Which of 12 crystals that contain titanium has a density of states near the Fermi level of 0.41 states/eV per atom, within 0.02 states/eV per atom? The density of states near the Fermi level is calculated for one candidate at a time. The calculations use PBEsol in the unnamed plane-wave code. Each candidate's mean nearest-neighbour distance comes from an earlier calculation. The table gathers these values.

| candidate | mean nearest-neighbour distance (Å) |
|---|---|
| Zr2TiTaN4 (P4/mmm) | 2.2157 |
| TiO (Pm-3m) | 2.0167 |
| MgTiPt2 (P4/mmm) | 2.7270 |
| Ti3Nb3Si4 (Amm2) | 2.4981 |
| TiTaSi (P4/nmm) | 2.5850 |
| TiB2 (P6/mmm) | 1.9482 |
| TiTaSi (P3m1) | 2.6848 |
| TiTaSi2 (R-3m) | 2.5224 |
| ZrTi3N4 (C2/m) | 2.0958 |
| LaLuTi2O6 (I-42m) | 2.0619 |
| TiAlBi2O6 (R-3) | 2.0266 |
| TiTaW2 (Cmm2) | 2.7151 |

For crystals that contain titanium, earlier results link two properties. When the mean nearest-neighbour distance is larger, the density of states near the Fermi level is mostly higher. The search follows this trend.

The search begins with TiTaSi (P4/nmm). The density of states near the Fermi level is 0.58 states/eV per atom. The value is too high. The next crystal, Ti3Nb3Si4, has a smaller mean nearest-neighbour distance: 2.4981 Å. It gives 0.40 states/eV per atom. That is close enough to 0.41 states/eV per atom. So this crystal is the answer. It took two runs.